# Finding the thickness of a film with (11-20) faces that gives ScAlN2 (P3m1) a target electron affinity

This search looks for the thickness of a film with (11-20) faces at which ScAlN2 (P3m1) reaches an electron affinity of 2.185 eV, within 0.020 eV. I ran the calculations with HSE06 in VASP 6.6.1. Before these calculations, I relaxed all structures with PBE. The available settings are limited to 5, 6.7, 8.3 and 10 Å, and I have no runs at any other value.

The first run, at 10 Å, gave 1.760 eV. Because the first result was too low at the extreme setting, only one side of the range is left to search. I took 8.3 Å next and obtained 1.827 eV.

The value moved the right way, but not enough. The next run, at 6.7 Å, gave 1.841 eV. The last step went the right way but not far enough, so I ran 5 Å next. It gave 2.198 eV. The result lies within the tolerance of the target, so no further runs are needed.